I searched 11 bismuth-doped crystals for a substitution energy of 3.20 eV, allowing 0.20 eV. The calculations were made with r2SCAN in the unnamed plane-wave code, one candidate after another. The following table gives the distance to the site's neighbours of the candidates, taken from earlier calculations.

\begin{tabular}{lrrr}
\hline
candidate & crystal structure & defect & mean distance to neighbours (Å) \\
\hline
AgCSN & Pnnm & Bi-doped, cell of 32 atoms & 2.2314 \\
Na3Sn & I4/mmm & Bi-doped, cell of 32 atoms & 3.3920 \\
Zr2Ti3N5 & R-3m & Bi-doped, cell of 40 atoms & 2.3753 \\
Hg2SeS & P3m1 & Bi-doped, cell of 32 atoms & 2.8008 \\
BeCd3S4 & P-43m & Bi-doped, cell of 32 atoms & 2.4940 \\
Zn3SeS2 & P3m1 & Bi-doped, cell of 48 atoms & 2.5990 \\
Si5Ge3 & R3m & Bi-doped, cell of 32 atoms & 2.6504 \\
Ga2Se3 & Cc & Bi-doped, cell of 50 atoms & 2.7054 \\
CaWO4 & I4\_1/a & Bi-doped, cell of 48 atoms & 2.4513 \\
SnPb5Te4S2 & Pm & Bi-doped, cell of 24 atoms & 3.1074 \\
CdGeAs2 & I-42d & Bi-doped, cell of 40 atoms & 2.7625 \\
\hline
\end{tabular}

For bismuth-doped crystals, earlier results indicate that the substitution energy is mostly lower where the distance to the site's neighbours is larger. The choice of candidates followed this. For Bi-doped CaWO4, the first candidate, the result was 7.06 eV. As the value was too high, I moved to Bi-doped CdGeAs2, whose distance to the site's neighbours of 2.7625 Å is larger. It gave 1.24 eV. On a straight line through the two latest results, the target corresponds to a distance to the site's neighbours of about 2.6577 Å. Among the remaining crystals, Bi-doped Si5Ge3 is closest at 2.6504 Å. It gave 1.72 eV. To bring the value up, the next crystal needed a smaller distance to the site's neighbours. I took Bi-doped BeCd3S4, with 2.4940 Å, and the result was 3.60 eV. The last two results, taken on a straight line, point to a distance to the site's neighbours of about 2.5273 Å. With 2.5990 Å, Bi-doped Zn3SeS2 comes nearest of the remaining candidates, and its result was 3.24 eV. That result identifies the crystal I was looking for, and no further candidates were examined.